Calculations with WC in FLEUR are used to find the biaxial strain in the (0001) plane at which the minimum direct gap of NaBeSb (P6_3/mmc) comes to 1.507 eV, to within 0.020 eV. All calculations used structures that had previously been relaxed with PBEsol. Calculations are available only at -2.4, -1.6, -0.8 and 0 %.

Initially, a run is made at −2.4 %. It returns 1.350 eV. A value that is too low at the very edge of the range leaves only one direction open. Accordingly, −0.8 % is tried next, with a result of 1.547 eV. The results at −2.4 % and −0.8 % lie on either side of the target. A run at −1.6 %, which falls between them, gives 1.452 eV. The target of 1.507 eV lies between the results for −1.6 % and −0.8 %, which are neighbouring settings, but neither result is within the tolerance. The closer of the two is −0.8 %, with 1.547 eV. Linear interpolation between the two results reaches the target at about −1.14 %.